Screening crystals of space group P-3m1 for a target effective hole mass

Among 11 crystals of space group P-3m1, the search looks for one whose effective hole mass comes to 0.371 mₑ, give or take 0.040 mₑ, calculating candidates one by one with r2SCAN in the unnamed plane-wave code. Previous calculations supply the starting point here, namely the band gap of each candidate:

```
candidate   band gap (eV)
Sc5InN6             0.727
Y2O3                4.687
Ti3SnPb2O9          1.616
Mg3P2               1.643
La2ScAl3O9          2.460
Zr2HfO6             3.948
Zr3SnPb2O9          2.644
TiSiO4              3.765
HfTiO4              4.012
Cs3Bi2Br9           2.878
MgPb2S3             0.731
```

Among crystals of space group P-3m1, the band gap and the effective hole mass tend to rise together in earlier results, so a larger band gap points to a larger effective hole mass. This helps decide where to look.

To start with, HfTiO4 is calculated and gives 1.454 mₑ. That is too high, so the next candidate should have a smaller band gap: Sc5InN6, with 0.727 eV. It gives 0.399 mₑ. This result is close enough to the target of 0.371 mₑ, which makes this crystal the one sought.